Among 14 crystals with the hcp structure, the search looks for a bulk modulus of 76 GPa, within 8 GPa. Each candidate receives its own calculation with MACE-MPA-0 in MACE.

Earlier calculations give the mean nearest-neighbour distance of each candidate, as the following table lists.

\begin{tabular}{lr}
\hline
candidate & mean nearest-neighbour distance (Å) \\
\hline
Ni & 2.4874 \\
Mg & 3.1751 \\
Fe & 2.4089 \\
Co & 2.4761 \\
Be & 2.1950 \\
Ag & 2.9402 \\
Os & 2.6859 \\
Na & 3.7197 \\
Hf & 3.1318 \\
Li & 3.0372 \\
Al & 2.8302 \\
Au & 2.9369 \\
Sc & 3.1920 \\
Zn & 2.6523 \\
\hline
\end{tabular}

In earlier results for crystals with the hcp structure, the bulk modulus is mostly lower when the mean nearest-neighbour distance is larger. The candidates are chosen with this in mind.

Starting with Mg, the search obtains 38 GPa.

That is too low, so the next candidate has a smaller mean nearest-neighbour distance: Li, with a mean nearest-neighbour distance of 3.0372 Å. It gives 15 GPa.

Contrary to the rule of thumb, the value for Li lies further from the target, so other factors besides the mean nearest-neighbour distance play a part. Since the value lies below the target, the search picks Al, whose mean nearest-neighbour distance of 2.8302 Å is smaller. It gives 77 GPa.

The crystal therefore fits the target, which ends the search.